CaSi (Cmcm): setting the surface energy by varying the thickness of a film with (001) faces

A surface energy of 0.82 J/m², within 0.01 J/m², is targeted for CaSi (Cmcm) by varying the thickness of a film with (001) faces. All runs were made in VASP 6.6.1 with PBE. It should be kept in mind that calculations are possible at 5.8, 7.8, 9.7 and 11.7 Å and at no other settings.

At 11.7 Å, a value of 0.76 J/m² is obtained.
The first run was made at an extreme of the available settings, and its result was too low. Only settings on one side therefore remain, so 9.7 Å was tried next. This gave 0.78 J/m².
The change was in the right direction but too small, so the next run was made further on, at 5.8 Å. This gives 0.90 J/m².
The target lies between the results at 5.8 Å and 9.7 Å, so 7.8 Å is tried next. It gives 0.82 J/m².
With this, the tolerance is satisfied and the search was stopped.